## Control of the mean nearest-neighbour distance of NaLaRu2O6 (Amm2) through the biaxial strain in the (001) plane

The aim was a mean nearest-neighbour distance of 2.094 Å for NaLaRu2O6 (Amm2), within 0.001 Å, by varying the biaxial strain in the (001) plane. Calculations used PBE in VASP 6.6.1. Only 0, +1, +2 and +3 % are available as settings for the runs.

At 0 %, the result is 2.086 Å. The current result is too low. Because stretching a crystal usually moves its atoms apart, the search moved to +2 %, which gave 2.102 Å. A straight line through the last two runs points to about +1.0 %. The run at +1 %, the nearest setting, gives 2.094 Å. The result is close enough to 2.094 Å, so no further runs were needed.